**Density of SiGe5 (Imm2) as a function of biaxial strain in the (001) plane**

The question addressed is at which biaxial strain in the (001) plane the density of SiGe5 (Imm2) comes to 4.64 g/cm³, within 0.01 g/cm³. It is answered with optB86b-vdW calculations in VASP. No settings other than -0.75, 0, +0.75 and +1.5 % can be used for runs.

A value of 4.67 g/cm³ results from the initial run at 0 %. The value obtained so far is too high. Since stretching a crystal usually lowers its density, +0.75 % was run next, and 4.62 g/cm³ was obtained. 4.64 g/cm³ is bracketed by the results for 0 % and +0.75 %, two neighbouring settings, but neither result is within the tolerance, so no setting is found. The nearest result, 4.62 g/cm³, was obtained for +0.75 %. Interpolation along a straight line between the two gives about +0.45 %.